# Searching among crystals that contain zinc for a target band gap

Among 14 crystals that contain zinc, we search for one with a band gap of 0.82 eV within 0.10 eV, calculating each candidate separately with LDA in FLEUR MaX-R8.1. Before these calculations, the structures were relaxed with a different method, PBEsol. Each candidate's mean atomic mass is known in advance and is given in the following table.

```
candidate              mean atomic mass (u)
TiZnO3 (R3c)                             32
CdZnS2 (P3m1)                            60
LiZnAlF6 (P312)                          24
Zn2GaNiSb2 (P-4m2)                       84
LuZnSn (half-Heusler)                   120
VZn3 (Cu3Au type)                        62
MgZn3O4 (Pm)                             36
ZnAl4CdO8 (F-43m)                        30
Zn2Al3 (P-1)                             42
ZnHgTeS (P3m1)                          106
MgZnPt (Imma)                            95
ZnSe (wurtzite)                          72
Zn3CdSe4 (P-4m2)                         78
ZnTe (wurtzite)                          96
```

The choice was guided by earlier results for crystals that contain zinc, among which those with a higher mean atomic mass mostly have a smaller band gap.

We start with CdZnS2, which gives a band gap of 1.20 eV. The result is above the target, so we choose a crystal with a higher mean atomic mass, namely ZnSe (72 u). It gives 1.13 eV. This is too high, so a crystal with a higher mean atomic mass is next: Zn3CdSe4, whose mean atomic mass is 78 u. It gives 0.79 eV. This crystal is therefore the one the search was looking for.